# Search over share of Si replaced by Sb for a set lattice parameter a of TiPdPt2Si4 (Pm)

The question is which share of Si replaced by Sb brings the lattice parameter a of TiPdPt2Si4 (Pm) to 5.592 Å, within 0.004 Å. Calculations with r2SCAN in VASP answer it. Runs are possible only at 0, 6.25, 12.5 and 25 %.

Run one is at 12.5 %. It gives 5.629 Å.

The value exceeds the target. One run cannot show which way to go. A second run at 25 % gives 5.633 Å.

The last step went the wrong way. The next run is at 6.25 %, on the other side. It gives 5.593 Å.

The search is done. The setting 6.25 % gives 5.593 Å, which meets the target.